**Matching a target density of states near the Fermi level within a set of crystals that contain chromium**

Which of 11 crystals that contain chromium has a density of states near the Fermi level of 0.51 states/eV per atom, within 0.02 states/eV per atom? To find out, we calculate the density of states near the Fermi level for one candidate after another with WC in SIESTA. These calculations start from structures that had already been relaxed with PBE.

The following table lists the mean atomic mass of all candidates, which is already available.

```
candidate            mean atomic mass (u)
ZrHfCrN3 (I4mm)                     60.62
CrGa4 (Immm)                        66.18
TaCrN2 (Imm2)                       65.24
SrCrPbBiSe6 (F-43m)                102.96
CrO2 (P4_2/mnm)                     28.00
CrWN (P4/nmm)                       83.28
CrMoB2 (I4_1md)                     42.39
NbCrN (P4/nmm)                      52.97
VCrH (Cm)                           34.65
BaSrCrBiSe6 (F-43m)                 95.98
SrCaCrBiSe6 (F-43m)                 86.25
```

To pick candidates, we rely on what earlier results for crystals that contain chromium show: those with a higher mean atomic mass mostly also have a higher density of states near the Fermi level.

Starting with CrO2, the density of states near the Fermi level is 0.22 states/eV per atom. Below target. The next choice is CrGa4, with a higher mean atomic mass of 66.18 u. Its result is 0.48 states/eV per atom. Because the result is too low, we choose CrWN next, whose mean atomic mass of 83.28 u is higher. Its value is 0.52 states/eV per atom. This crystal therefore fulfils the search, which ends after three runs.